The question here: at what share of Zr replaced by Sc does the lattice parameter b of ZrN (rock salt) reach 3.206 Å, within 0.004 Å? We answer it with PET-OMat-S calculations in UPET. Keep in mind that the runs are limited to 0, 33.3, 66.7 and 100 %.

Our first calculation is at 33.3 %, and it gives 3.230 Å.

That is too high, and one run cannot tell us which way to go, so we try 100 % next. It gives 3.195 Å.

A linear estimate from the last two points puts the target near 79 %, so we run at 66.7 %, the closest setting, and get 3.214 Å.

The results for the neighbouring settings 66.7 % and 100 % bracket 3.206 Å, but both fall outside the tolerance. The nearest is 66.7 %, at 3.214 Å. If we interpolate in a straight line, the target sits at about 81 %.